Suppose a band gap of 2.3 eV is required, within 0.1 eV. Which of 9 crystals that contain zinc provides it? We calculate candidates one at a time, using VASP 6.6.1 with HSE06. Structural relaxation was not part of these runs: it had been done before with LDA.

For every candidate, the mean atomic mass is known in advance:

| candidate | mean atomic mass (u) |
|---|---|
| Zn4SeS3 (P3m1) | 54.6 |
| MgZn3Cd2Se6 (P31m) | 76.6 |
| Zn5CdS6 (P3m1) | 52.6 |
| ZnCd3Te2Se2 (Cmm2) | 102.0 |
| SrCaZnWO6 (Pc) | 47.3 |
| ZnCdHgS3 (Imm2) | 79.1 |
| Ca2ZnWO6 (P2_1/c) | 42.5 |
| RbZnF3 (cubic perovskite) | 41.6 |
| MgZn3Cd2O6 (P3m1) | 45.1 |

For crystals that contain zinc, a higher mean atomic mass mostly goes with a smaller band gap, as earlier results show. We use this to choose.

A first calculation on Zn5CdS6 returns 3.0 eV. To bring the value down, Zn4SeS3 is calculated (mean atomic mass 54.6 u, higher): 3.1 eV. For Zn4SeS3, the outcome runs against the tendency, so mean atomic mass does not account for everything. The search goes on. To bring the result down, the search picks a crystal with a higher mean atomic mass: MgZn3Cd2Se6 (76.6 u). It gives 2.3 eV. That result matches the target of 2.3 eV, and the search stops after three runs.